Search among crystals of space group Cmmm for a target net spin moment per atom

Calculations with r2SCAN+rVV10 in the unnamed code were run on 10 crystals of space group Cmmm, one at a time, to find one whose net spin moment per atom reached 0.171 μB within 0.010 μB.

Earlier calculations had given the volume per atom for every candidate. These values are listed below.

```
candidate     volume per atom (Å³)
BaNi3O4                       14.3
Mn3Cd2Re3Ge4                  17.5
InMoO4                        11.9
Zr2VWO8                       12.0
SrCo2O3                       12.8
Hf2VWO8                       11.8
MnCd2Re5Ge4                   17.7
VSnO4                         10.9
Ti2VWO8                       10.6
BaCo2O3                       14.5
```

For crystals of space group Cmmm, earlier results showed volume per atom and net spin moment per atom rising together: where the volume per atom was larger, the net spin moment per atom was mostly larger as well. The candidates were chosen accordingly. Run 1 was on SrCo2O3. The net spin moment per atom came to 0.416 μB. Result too high. Moved to a smaller volume per atom with VSnO4 (10.9 Å³): 0.167 μB. Its result lay within the tolerance, so this was the crystal looked for. The search ended after two runs.